Question: which of these 14 crystals that contain gallium reaches a maximum zone-centre phonon frequency without LO shift of 558.40 cm⁻¹, within 20.00 cm⁻¹? We answer it with SevenNet-0 in SevenNet 0.13.0, one candidate per run.

The table below shows the bulk modulus for each candidate. These values come from earlier calculations.

\begin{tabular}{lr}
\hline
candidate & bulk modulus (GPa) \\
\hline
Al2GaSb2As (P3m1) & 49.78 \\
AlGa2InSb4 (Cm) & 40.48 \\
Mg2Ti3GaO8 (R-3m) & 153.69 \\
GaCuO2 (P3m1) & 111.51 \\
GaInSb2 (C2/m) & 39.25 \\
AlGaInN3 (I4mm) & 165.41 \\
Sc4GaInBi2N8 (Cmmm) & 183.65 \\
YGaPb (P-62m) & 55.20 \\
ScGaAu2S4 (P-3m1) & 54.29 \\
Al2Ga2Sb3As (Cm) & 48.17 \\
Ga4InN5 (R3m) & 164.27 \\
ScGa2InO6 (P3m1) & 164.63 \\
LuGa2Ni2C (I4/mmm) & 132.53 \\
Al2Ga4AsN5 (P3m1) & 110.00 \\
\hline
\end{tabular}

This rule holds for crystals that contain gallium in earlier results: if the bulk modulus is higher, the maximum zone-centre phonon frequency without LO shift is mostly higher too. It guides the search.

For LuGa2Ni2C, the first candidate, the maximum zone-centre phonon frequency without LO shift is 605.20 cm⁻¹. The result is too high. Next comes a crystal with a lower bulk modulus. We take GaCuO2 (111.51 GPa) and get 563.52 cm⁻¹. This value is close enough to 558.40 cm⁻¹. We have found our crystal.